# Choosing the biaxial strain in the (0001) plane for a target density in Ti2CrMo5N8 (P3m1)

For Ti2CrMo5N8 (P3m1), we search for the biaxial strain in the (0001) plane that gives a density of 7.75 g/cm³, with a tolerance of 0.02 g/cm³. The calculations use PET-OMat-S in UPET. Calculations are limited to this set: 0, +1, +2 and +3 %.

The first setting is +3 %, which gives 7.53 g/cm³. The result so far is too low. Since stretching a crystal usually lowers its density, the next run uses +1 %, which gives 7.75 g/cm³. This is within the tolerance of the target, so the search stops here.